# Search over share of As replaced by P for a target lattice parameter a in GaAlAs2 (Pmc2_1)

The task is to find the share of As replaced by P at which the lattice parameter a of GaAlAs2 (Pmc2_1) reaches 4.0010 Å, within 0.0020 Å, using GFN1-xTB calculations in tblite 0.8.0. Runs are possible at 0, 25, 50 and 75 % only, so the answer has to be one of these settings.

The first run, at 75 %, gives 3.9595 Å. With the first setting already at the limit of the range and its result too low, every remaining candidate lies on one side. Next in line is 25 %, with a result of 3.9864 Å.

Further along in the same direction, the run at 0 % gives 4.0022 Å. This is within the tolerance, and the search ends after three runs.